Adjusting thickness of a film with (010) faces to reach a target density of states near the Fermi level for LiZrNbCu (Pmm2)

Using the unnamed code with r2SCAN, we determined which thickness of a film with (010) faces brings the density of states near the Fermi level of LiZrNbCu (Pmm2) to 0.92 states/eV per atom, allowing a deviation of 0.01 states/eV per atom. The atomic positions and cell parameters used were those obtained from a previous PBE relaxation. Runs are available at 6.5, 10.9, 15.2 and 19.5 Å and at no other settings.

A calculation at 15.2 Å gives a value of 0.85 states/eV per atom. Since the first value is below the target and its dependence on the setting is not yet known, a second run at 10.9 Å was made. The result is 0.87 states/eV per atom. The previous step fell short of the target while moving the right way. The next setting, 6.5 Å, gives 0.93 states/eV per atom. As this falls within the tolerance, the search stops, having taken three runs in total.